### The mean nearest-neighbour distance of GaSb (zinc blende) as a function of biaxial strain in the (001) plane

The search concerns GaSb (zinc blende) and asks which biaxial strain in the (001) plane brings its mean nearest-neighbour distance to 2.637 Å, within 0.001 Å. The answer is obtained from PBEsol calculations in VASP 6.6.1. Calculations are available only at -1, 0, +1 and +2 %.

Starting at 0 %, the calculation gives 2.647 Å.

Stretching a crystal usually moves its atoms apart, as is known. As the value so far is too high, the search continues with −1 %, which produces 2.637 Å. This is within the tolerance of the target, and the search ends here.